Sought is a crystal among 13 crystals of space group R3 whose elastic constant C12 is 180 GPa (within 5 GPa). Candidates are calculated one after the other with r2SCAN, using the unnamed code. For reference, formation energy is listed below for all candidates, taken from calculations made earlier.

| candidate | formation energy (eV/atom) |
|---|---|
| Zn6Se5S | −0.8641 |
| Si13C | 0.0535 |
| Mg2SiGeO6 | −2.6445 |
| Cd6Se5S | −0.7720 |
| MgZnSi2O6 | −2.6707 |
| Sc2AlGaO6 | −3.2028 |
| Hg6Se5S | −0.2449 |
| NaLiNb2O6 | −2.7456 |
| AlGa2InO6 | −2.2829 |
| Li2TaNbO6 | −2.8699 |
| Mg2SiSnO6 | −2.5983 |
| Sc3InO6 | −3.3232 |
| AlGaIn2O6 | −2.2216 |

Earlier results for crystals of space group R3 show that those with a higher formation energy mostly have a lower elastic constant C12. This was used to guide the choice of candidates.

The search is started with Zn6Se5S. Its elastic constant C12 is found to be 51 GPa.

Too low a value is found, so the search moves to a lower formation energy. For Sc2AlGaO6, with −3.2028 eV/atom, 180 GPa is obtained.

The search is complete at this point. The crystal sought is this one, found after two runs.